Finding the shear strain between [001] and [110] that gives AlAs (zinc blende) a chosen band gap

The shear strain between [001] and [110] is varied for AlAs (zinc blende). The aim is a band gap of 1.307 eV, with a tolerance of 0.010 eV. GPAW 26.7.0 computes each run with WC. Only the following settings can be computed: 0, +1.2, +2.4 and +3.6 %.

The search begins at 0 %. This gives 1.335 eV.
An extreme setting was tried first. The value there is too high. Only one direction is left open. Setting +2.4 % is run next. It yields 1.218 eV.
Between 0 % and +2.4 %, the value passes the target. So we run at +1.2 %. This gives 1.281 eV.
The search ends without a match. Neighbouring settings 0 % and +1.2 % bracket the target 1.307 eV. Both results lie outside the tolerance. Setting +1.2 % comes closest, with 1.281 eV. Interpolating between the two gives about +0.6 %.